Biaxial strain in the (0001) plane as a control parameter for the volume per atom of Ge2BiSbTe5 (R3m)

For Ge2BiSbTe5 (R3m), the biaxial strain in the (0001) plane is sought at which the volume per atom comes to 31.530 Å³, with a tolerance of 0.060 Å³. Each run is a rev-vdW-DF2 calculation in Quantum ESPRESSO. Calculations are available only at -1.6, -0.8, 0, +0.8 and +1.6 %.

At 0 %, the starting point, the value is 31.244 Å³. So far the value is too low. It is known that stretching a crystal usually gives it more volume. The next run accordingly used +1.6 % and obtained 31.777 Å³. From a linear estimate through the last two points, the target lies at about +0.86 %. The next run therefore uses +0.8 % and gives 31.490 Å³. The result is close enough to 31.530 Å³ to lie within the tolerance, so the search stops here.